## Selection by density of states near the Fermi level among crystals that contain vanadium

RPBE calculations in SIESTA 5.4.2 are used to identify, among 11 crystals that contain vanadium, a crystal whose density of states near the Fermi level equals 0.527 states/eV per atom within 0.020 states/eV per atom. One candidate is calculated at a time. The crystal structures were not relaxed in these calculations but taken from a prior relaxation with PBE.

For every candidate, the mean atomic mass is already available and is listed below.

\begin{tabular}{lrr}
\hline
candidate & structure & mean atomic mass (u) \\
\hline
VWO4 & Cmmm & 50 \\
V2PC & P4/mmm & 36 \\
ZrTi3VN5 & I4mm & 36 \\
VMoN2 & P-6m2 & 44 \\
TaVC2 & R-3m & 64 \\
VNiPt & Imm2 & 102 \\
VCrO3 & R-3 & 30 \\
VPtSi & half-Heusler & 91 \\
ScNb2VB4 & Amm2 & 41 \\
VFeNi3Pt3 & P-4m2 & 109 \\
V3Ir & Pm-3n & 86 \\
\hline
\end{tabular}

Earlier results for crystals that contain vanadium show that a higher mean atomic mass mostly goes with a higher density of states near the Fermi level, and this trend is used to guide the choice of candidates.

A value of 0.790 states/eV per atom is obtained for V2PC, the first candidate.

As the result is too high, VCrO3 is calculated next, its mean atomic mass of 30 u being lower. It yields 0.525 states/eV per atom.

This crystal is therefore the one sought, and the search was ended after two runs.